Identifying a crystal with a specified electron affinity among films that contain oxygen

Among 11 films that contain oxygen, one with an electron affinity of 6.86 eV within 0.20 eV is sought. Each candidate is calculated separately using PBEsol in GPAW. The calculations used crystal structures relaxed with PBE.

Earlier calculations provide the band gap for all candidates, as listed below.

| candidate | crystal structure | film | band gap (eV) |
|---|---|---|---|
| Ti2Ge3O10(001) | – | 7 Å, Ti at the surface | 1.393 |
| TaNO(001) | P2_1/c | 10.3 Å | 1.803 |
| Si2SeO3(0001) | – | 7 Å, Se at the surface | 2.299 |
| MgBeO2(11-20) | P3m1 | 9.1 Å | 3.513 |
| CaV2O6(110) | C2/m | 10.4 Å | 2.393 |
| TiGeO4(010) | Cmmm | 9.8 Å | 0.568 |
| MgTi2O5(010) | Cmcm | 9.8 Å | 2.476 |
| Y2Si3N4O3(100) | P-42_1m | 3.8 Å | 2.584 |
| MgGeO3(0001) | R-3 | 4.6 Å | 3.295 |
| TiSnO4(100) | Cmmm | 10.0 Å | 0.815 |
| SiGeO4(010) | P2_1/c | 8.7 Å | 2.599 |

For films that contain oxygen, earlier results indicate that the electron affinity is mostly smaller when the band gap is larger. This rule guided the next choice.

Starting with MgTi2O5(010), the calculated electron affinity is 5.15 eV. Since the value is too low, the next candidate should have a smaller band gap. Ti2Ge3O10(001) (1.393 eV) is chosen and gives 4.05 eV. The rule of thumb fails for Ti2Ge3O10(001), whose result is further from the target. So the band gap is not the only relevant quantity. Because the result is too low, TiGeO4(010) is calculated next, as its band gap of 0.568 eV is smaller. It gives 6.95 eV. This crystal is therefore the one that was looked for.